For C (diamond), we look for the biaxial strain in the (001) plane that gives a mean nearest-neighbour distance of 1.5443 Å, to within 0.0010 Å. Each run is a PBE+D3 calculation in CP2K. We can carry out runs at -3, -2, -1 and 0 % and at no other settings.

Starting at -1 %, we find 1.5355 Å. So far the value is too low. Physics gives a clear hint here: stretching a crystal usually moves its atoms apart. Following that hint, we move to 0 % and obtain 1.5445 Å. This result lies within the tolerance, which completes the search. Between the runs, interpolation gives about -0.02 % as the setting for exactly 1.5443 Å.